We determine the biaxial strain in the (001) plane at which the minimum direct gap of HfGeO4 (P-42_1m) reaches 4.965 eV to within 0.020 eV, using PBE0@PBE calculations performed with GPAW 26.7.0. All calculations were performed on structures previously relaxed at the PBEsol level. The set of settings at which runs were possible comprises -1.2, 0, +1.2 and +2.4 % and no others.

We begin at 0 %, which gives 5.119 eV. The value lies above the target. To establish the direction of change, a second run at -1.2 % is made, giving 5.264 eV. The straight line through the preceding two runs meets the target at roughly +1.3 %. At the nearest available setting, +1.2 %, the result is 4.971 eV. The result agrees with the target of 4.965 eV within the tolerance, which concludes the search.